### Target mean nearest-neighbour distance of LiLaRu2O6 (P4/mmm) and the corresponding pressure

This memo sets out a search for the pressure giving LiLaRu2O6 (P4/mmm) a mean nearest-neighbour distance of 2.064 Å within 0.003 Å, using PET-OMat-S calculations in UPET. For this study, calculations are possible at 0, 5, 10 and 20 GPa and at no other setting.

The initial run was made at 0 GPa and gave 2.101 Å.

Because pressure usually brings the atoms closer together, a value that is too high points towards 10 GPa. That setting is run next and yields 2.064 Å.

The value falls within tolerance, which concludes the search after two runs.